### Searching crystals that contain zirconium for a target volume per atom

Among 11 crystals that contain zirconium, we want one whose volume per atom comes to 16.342 Å³, within 0.400 Å³. Calculations run one candidate at a time with r2SCAN in the unnamed code. Below is the mean atomic mass for all candidates, known before the search starts.

```
candidate         structure  mean atomic mass (u)
ZrO2                 Pca2_1                    41
ZrC               rock salt                    52
ZrP3                 I4/mmm                    46
Zr3Si2               P4/mbm                    66
ZrReH                P4/nmm                    93
Zr3S                 P6_322                    76
ZrB                P6_3/mmc                    51
Zr2B                 P6/mmm                    64
ZrSnO4                P-4m2                    46
ZrSb3            Cu3Au type                   114
ZrVOs3     cubic perovskite                   143
```

For crystals that contain zirconium, earlier calculations suggest that the mean atomic mass and the volume per atom tend to rise together: a higher mean atomic mass mostly means a larger volume per atom. That guides which candidate to try. The search begins with ZrB. Its volume per atom is 14.828 Å³. That is too low, so a crystal with a higher mean atomic mass is next: Zr2B, whose mean atomic mass is 64 u. It gives 16.465 Å³. This is the crystal we were looking for, so the search stops here.